Using MACE 0.3.16 with MACE-MPA-0, we searched for the biaxial strain in the (001) plane that brought the strain normal to the plane of In4P3N (P-43m) to -1.0 %, within a tolerance of 0.2 %. Only the settings -1.6, -0.8, +0.8 and +1.6 % were available for the calculations.

We started at -0.8 % and obtained 0.9 %. The result was too high, so the next setting was taken on the side indicated by the relation that a crystal that is stretched in a plane usually gets thinner across it. +0.8 % was then calculated, giving -0.9 %. The run at +0.8 % gave -0.9 %, which met the target of -1.0 %, after two runs in total.